The band gap of SiGe2SnO8 (Cmmm) is to be brought to 3.692 eV, with a tolerance of 0.005 eV, by varying the strain along [100] under uniaxial stress. All values are obtained from HSE06@PBE calculations in GPAW 26.7.0. Prior to these calculations, each crystal structure was relaxed with PBEsol. The settings at which a calculation may be performed are restricted to -1.5, -1, -0.5 and 0 %.

The first run, at 0 %, gives 3.656 eV.

At the first setting, which lies at one end of those available, the value is too low. It follows that the next candidate is -0.5 %. This run gives 3.691 eV.

This value is accepted, as it lies within the tolerance of the target.